**Required pressure for a given mean nearest-neighbour distance of LiHgB2C2 (P-3m1)**

I need the pressure at which LiHgB2C2 (P-3m1) has a mean nearest-neighbour distance of 1.892 Å, with a tolerance of 0.001 Å. To find it I ran PBE+D4 calculations in VASP at several settings. Runs are available only at 0, 2, 4, 6 and 8 GPa.

Starting point: 0 GPa, with a result of 1.909 Å.
Status: the value is too high. From physics, pressure usually brings the atoms closer together. I therefore ran 2 GPa next, which returned 1.902 Å.
A linear estimate from the last two points puts the target near 4.9 GPa. I ran the closest setting, 4 GPa, and got 1.896 Å.
From the last two runs, a linear estimate points to about 5.3 GPa, so I chose 6 GPa as the nearest available setting. It gives 1.890 Å.
Conclusion: no available setting gives 1.892 Å within tolerance. The results for 4 GPa and 6 GPa, which sit next to each other, fall on either side of it. 6 GPa comes closest with 1.890 Å. Interpolating linearly between the two, I expect the target at about 5.3 GPa.

For reference, I have collected all runs in the table that follows, in the order in which they were made.

\begin{tabular}{lr}
\hline
pressure (GPa) & mean nearest-neighbour distance (Å) \\
\hline
0 & 1.909 \\
2 & 1.902 \\
4 & 1.896 \\
6 & 1.890 \\
\hline
\end{tabular}